# Shear strain between [110] and [001] as a handle on the mean nearest-neighbour distance of ZnS (zinc blende)

Task: find the shear strain between [110] and [001] at which the mean nearest-neighbour distance of ZnS (zinc blende) reaches 2.319 Å, within 0.001 Å. Each trial is a SevenNet-0+D3(BJ) calculation in SevenNet. The settings that can be run are 0, +2.25, +4.5 and +6.75 %, and nothing in between.

We start at 0 % and obtain 2.332 Å.

Since the starting setting was an extreme one and its result came out too high, the search can only move in one direction. Trying +4.5 % gives 2.319 Å.

With this, the result is within the tolerance and we stop after two runs.